In this exercise, the biaxial strain in the (100) plane is varied until the volume per atom of TaWAs2 (Pmm2) equals 16.783 Å³ within 0.030 Å³. The values are calculated with PET-OMat-S using UPET 0.3.1. The search is restricted to the settings at which runs can be performed, namely -3.6, -2.4, -1.2 and 0 %.

The first run, at 0 %, gives 16.997 Å³. As the value found so far is too high and stretching a crystal usually gives it more volume, the search continues with -2.4 %. The result at this setting is 16.630 Å³. Drawing a straight line through the two most recent points, we expect the target at roughly -1.4 %. The closest setting we can use is -1.2 %. It gives 16.800 Å³. This agrees with the target within the tolerance, and the search concludes.